Target: a shear modulus of 13.5 GPa, within 2.0 GPa, among 10 crystals of four elements. Each candidate is calculated in turn with PET-OMat-S in UPET. Earlier calculations give the mean nearest-neighbour distance for every candidate, as listed below.

\begin{tabular}{lr}
\hline
candidate & mean nearest-neighbour distance (Å) \\
\hline
KV2SbO8 (R-3) & 1.8698 \\
ZrSi5Ge4C2 (Cm) & 2.1412 \\
Zn4Cd4SeS7 (P3m1) & 2.4443 \\
AlGaBiP (P3m1) & 2.4928 \\
MgZnCd2Te4 (Pmm2) & 2.7631 \\
La4AlFe3O12 (Im-3m) & 2.0970 \\
Y2MnFeO6 (P-6m2) & 2.0231 \\
Rb2Li2SeS (Pmm2) & 2.8369 \\
Co2Pt2Si3Ge (Pm) & 2.3281 \\
Ni3Pd3SiGe2 (Pm) & 2.3874 \\
\hline
\end{tabular}

As earlier results for crystals of four elements show, a larger mean nearest-neighbour distance usually means a lower shear modulus. Candidates are chosen with this in mind. First up is Zn4Cd4SeS7, at 22.4 GPa. With the result too high, the search moves to AlGaBiP, whose mean nearest-neighbour distance is 2.4928 Å, a larger value. It yields 21.3 GPa. Too high. Moving to a larger mean nearest-neighbour distance, the next candidate is MgZnCd2Te4 (2.7631 Å), which gives 14.1 GPa. That matches the target of 13.5 GPa, and the search ends after three runs.